Which of 12 indium-doped crystals that contain germanium has a change in volume per atom of 1.908 %, within 0.200 %? To answer this, the change in volume per atom is calculated for one candidate at a time with PET-OMat-S in UPET 0.3.1.

Values of the distance to the site's neighbours, taken from earlier calculations, are shown for every candidate in the table.

```
candidate    crystal structure                      defect  mean distance to neighbours (Å)
Si4GeC3                  P-43m  In-doped, cell of 32 atoms                           2.3130
ZnGeO3                     R3c  In-doped, cell of 40 atoms                           2.1440
Ge2Sn4Te5Se               P3m1  In-doped, cell of 36 atoms                           3.2394
MnGeO3                     R-3  In-doped, cell of 40 atoms                           2.1644
HfGeO4                    Cmmm  In-doped, cell of 24 atoms                           2.1820
SiGe5Sn2                  P3m1  In-doped, cell of 32 atoms                           2.6070
Ge2N2O                  Cmc2_1  In-doped, cell of 40 atoms                           2.0765
Zn2SiGeAs4                 I-4  In-doped, cell of 32 atoms                           2.6101
SiGe7                    P-4m2  In-doped, cell of 32 atoms                           2.5923
Si5GeN8                     Pm  In-doped, cell of 28 atoms                           2.0247
Si6Ge5C                   Pmm2  In-doped, cell of 24 atoms                           2.5412
Ti2SiGe                   Pmmm  In-doped, cell of 32 atoms                           2.8952
```

Previous results show a trend within indium-doped crystals that contain germanium: a larger distance to the site's neighbours mostly goes with a smaller change in volume per atom. The search uses this to choose. The search starts with In-doped Ge2Sn4Te5Se, whose change in volume per atom is found to be -0.608 %. Too low a result leads to In-doped Zn2SiGeAs4, a candidate with a smaller distance to the site's neighbours (2.6101 Å). The calculation gives 2.124 %. Since the result exceeds the target, the next candidate is In-doped Ti2SiGe, with a larger distance to the site's neighbours of 2.8952 Å. Its result is 1.828 %. Since its value falls within the tolerance, this crystal is the one sought.